The search covers 13 crystals of space group Pmm2, with a target minimum direct gap of 0.9 eV and a tolerance of 0.1 eV. Calculations are made with PBEsol in VASP 6.6.1, one candidate at a time. The volume per atom of each candidate is known from earlier calculations and is listed below.

```
candidate   volume per atom (Å³)
SnPbBi2O6                 16.697
SrZnAsI                   37.128
Zr2HfSiO8                 10.521
Ba2SrZr3O9                14.475
ScNbPb2O6                 13.649
BaCaPI                    44.189
Cd3HgSe2S2                26.652
Ta3SbO10                  13.815
MgCdTeSe                  30.366
Ga2SbP                    24.044
Zn6Te2SeS3                22.473
Ba2ZrTiO6                 13.846
Sr2LaTaO6                 17.065
```

For crystals of space group Pmm2, earlier calculations indicate that the minimum direct gap is mostly smaller where the volume per atom is larger. Candidates are selected with this in mind.

A minimum direct gap of 1.1 eV is obtained for MgCdTeSe, the first candidate. This is too high, so a crystal with a larger volume per atom is taken next: SrZnAsI, with 37.128 Å³. It gives 1.4 eV. The result for SrZnAsI moved away from the target, against the rule of thumb, so the volume per atom is not all that counts. The search is continued. Since the value is too high, BaCaPI is calculated next for its larger volume per atom of 44.189 Å³. The result is 1.0 eV. The crystal sought is thus identified after three runs.